**Finding the biaxial strain in the (100) plane that gives Ga2In3As5 (Cm) a target volume per atom**

This page tracks a search for the biaxial strain in the (100) plane that brings the volume per atom of Ga2In3As5 (Cm) to 25.90 Å³ within 0.06 Å³, with each run done in MACE at the MACE-MPA-0+D3(BJ) level. Only the settings -3, -2, -1 and 0 % are available for runs, so the search is limited to these.

At 0 %, the first calculation yields 26.35 Å³. Our current value is too high. Physics points the way here: stretching a crystal usually gives it more volume. Following that, we moved to -2 % and obtained 25.77 Å³. Because the runs at -2 % and 0 % lie on either side of the target, we run at -1 % next and obtain 26.06 Å³. The target of 25.90 Å³ lies between the results for -2 % and -1 %, two neighbouring settings, and neither is close enough to count. The search therefore ends with -2 % as the closest setting, at 25.77 Å³. Linear interpolation between the two results suggests the target would be reached at about -1.6 %.